To find where the volume per atom of Mg2VInO6 (Cc) equals 12.67 Å³ within 0.02 Å³, we vary the biaxial strain in the (001) plane and calculate each setting with PBE in VASP. We compute this quantity only at 0, +1, +2 and +3 %.

At +1 %, the calculation yields 12.46 Å³.

Because stretching a crystal usually gives it more volume and the present value is too low, we choose +3 % as the next setting. It gives 12.66 Å³. With this value inside the tolerance around the target of 12.67 Å³, the search concludes.